The density of crystals that contain hafnium: locating a match

We search among 14 crystals that contain hafnium for one with a density of 8.3 g/cm³ within 0.2 g/cm³, computing one candidate after the other with SevenNet-0 in SevenNet. The mean atomic mass is known beforehand for every candidate, as the table shows.

| candidate | structure | mean atomic mass (u) |
|---|---|---|
| Y2HfTiC8 | Pmmm | 42 |
| HfCu2Si2 | I4/mmm | 72 |
| BaCaHf2O6 | Fm-3m | 63 |
| Sr3Sc2HfO9 | P-3m1 | 45 |
| HfTiSe4 | Pm | 90 |
| HfNi3 | R-3m | 89 |
| HfTi2N3 | I4/mmm | 53 |
| HfTa3Nb2N6 | Cm | 83 |
| HfNbB2 | R-3m | 73 |
| Sr2HfPbO6 | Fm-3m | 66 |
| Hf8C5 | R-3m | 114 |
| HfMn2 | P6_3/mmc | 96 |
| BaSrHf2O6 | Cmmm | 68 |
| Zr3HfC4 | Pm-3m | 63 |

Earlier results on crystals that contain hafnium guide the search. In that group, crystals whose mean atomic mass is higher mostly have a higher density.

We start with HfNi3, which gives 11.5 g/cm³. Too high, so we turn to a lower mean atomic mass and pick BaCaHf2O6 (63 u). The result is 7.3 g/cm³. Fitting a straight line to the last two results places the target at a mean atomic mass of about 69 u. BaSrHf2O6, at 68 u, is the closest of those left, and its result is 7.8 g/cm³. A linear estimate from the last two results suggests a mean atomic mass of roughly 73 u. The closest remaining candidate is HfNbB2 (73 u), which yields 9.1 g/cm³. A straight line through the last two results places the target at a mean atomic mass of about 70 u. Among the remaining candidates, HfCu2Si2 comes nearest, with 72 u, and gives 8.4 g/cm³. That matches the target 8.3 g/cm³ within the tolerance, and the search stops at this crystal after five runs.